Problem: find the pressure for which the calculated density of Hf3GeO8 (Cmmm) lies within 0.020 g/cm³ of 10.360 g/cm³. Method: r2SCAN, in VASP. Only the following settings are available for runs: 0, 3, 6, 9 and 12 GPa.

The run at 0 GPa comes first and gives 9.927 g/cm³. Our current result is too low. We know that pressure raises the density, and this tells us to move to 6 GPa. There the value is 10.146 g/cm³. If the value changes linearly, the target lies at about 11.9 GPa. So we take 12 GPa, the nearest setting, and find 10.350 g/cm³. Since this is within the tolerance, the search is finished after three runs.

The table below lists every run described above, in the order in which it was carried out.

| pressure (GPa) | density (g/cm³) |
|---|---|
| 0 | 9.927 |
| 6 | 10.146 |
| 12 | 10.350 |